Aim: find among 11 crystals of space group Cmm2 one whose formation energy is −1.06 eV/atom, within 0.09 eV/atom. Candidates are run one by one with PBEsol in VASP. From earlier work, the mean nearest-neighbour distance of each candidate is as follows.

| candidate | mean nearest-neighbour distance (Å) |
|---|---|
| TaNbW2O8 | 1.995 |
| TaVW2O8 | 1.952 |
| Ti2TaVS8 | 2.331 |
| FeCo2Ni2W3 | 2.541 |
| TaW2Mo | 2.718 |
| TaNbMo2 | 2.703 |
| Hg8Te3SeS4 | 2.716 |
| Mg3Be3Cd2S8 | 2.275 |
| KNaMn2Fe2As4 | 2.519 |
| TiNbV2O8 | 1.909 |
| AlIn3As2P2 | 2.476 |

Previous results suggest that, for crystals of space group Cmm2, the formation energy is mostly higher where the mean nearest-neighbour distance is larger. Candidates are picked with this in mind. Starting with TaVW2O8: −2.30 eV/atom. Too low. Moving to a larger mean nearest-neighbour distance, we try Ti2TaVS8 (2.331 Å), which gives −1.06 eV/atom. This is within tolerance, so the answer is Ti2TaVS8, with −1.06 eV/atom against a target of −1.06 eV/atom. In all, two runs were needed.